This record follows a search for the strain along [111] under uniaxial stress that brings the volume per atom of ZnS (zinc blende) to 19.188 Å³, within 0.008 Å³. All runs used AM05 in SIESTA 5.4.2. Results can be looked up for the settings -1, -0.5, 0, +0.5 and +1 %, but not for any intermediate setting.

At -1 %, the first run gives 19.163 Å³. The value so far is too low. Since stretching a crystal usually gives it more volume, the next run moves to -0.5 %, which gives 19.192 Å³. At -0.5 % we get 19.192 Å³, which is close enough to 19.188 Å³. The search is finished after two runs.